The aim is to find the strain along [010] under uniaxial stress for which MnFePt2 (Pmmm) has a mean nearest-neighbour distance of 2.6848 Å, with a tolerance of 0.0010 Å. Each run is a calculation with MACE-MPA-0 in MACE 0.3.16. Keep in mind that runs exist for -1.6, -0.8, 0, +0.8 and +1.6 % only.

The first run, at 0 %, gives 2.6940 Å. At this point the result is too high. It is known that stretching a crystal usually moves its atoms apart. The search therefore continues with -0.8 %, and the value becomes 2.6888 Å.

The last two runs, joined by a straight line, point to about -1.42 %. The nearest available setting is -1.6 %. It gives 2.6841 Å. With this result the target of 2.6848 Å is met, and the search ends.